Setting the lattice parameter a of PbBi2Te4 (single layer) through the share of Bi replaced by Sb

I looked for the share of Bi replaced by Sb at which the lattice parameter a of PbBi2Te4 (single layer) reaches 4.404 Å, within 0.004 Å, by calculating it with PBEsol in the unnamed code. Only 0, 16.7, 66.7, 83.3 and 100 % can be used as settings.

A first run at 16.7 % results in 4.390 Å.

The first result lies below the target. To find out which way to go, I made a second run at 0 % and obtained 4.402 Å. This falls within the tolerance, which ends the search after two runs.